## Biaxial strain in the (110) plane needed for the target density of Ta4Co2WMo (P4/mmm)

Goal: the biaxial strain in the (110) plane at which the density of Ta4Co2WMo (P4/mmm) reaches 14.562 g/cm³, within 0.008 g/cm³. Calculations with CHGNet 0.3.0 in the chgnet package answer this. The available settings are limited to 0, +0.75, +1.5 and +2.25 %.

We start at +1.5 % and obtain 14.497 g/cm³.

So far the result is too low, and stretching a crystal usually lowers its density. The search therefore moves to +0.75 %, giving 14.557 g/cm³. That lies within tolerance of the target of 14.562 g/cm³. The search ends after two runs.